Finding the pressure that gives Ta2Re2Te7Se (P3m1) a chosen mean nearest-neighbour distance

Our goal: tune the pressure until the mean nearest-neighbour distance of Ta2Re2Te7Se (P3m1) comes to 2.7279 Å, to within 0.0010 Å. Each run is an rVV10 calculation done in the unnamed plane-wave code. The list of possible settings is short: 0, 1.5, 3 and 4.5 GPa. Nothing outside that list can be run.

A first run at 0 GPa gives 2.7569 Å. Here the physics tells us where to go: pressure usually brings the atoms closer together. Our value is too high, so we step to 1.5 GPa and get 2.7464 Å.

Putting a straight line through the last two results puts the target at roughly 4.1 GPa. The closest setting is 4.5 GPa, and there we get 2.7285 Å. This is close enough to 2.7279 Å, and we can stop after three runs.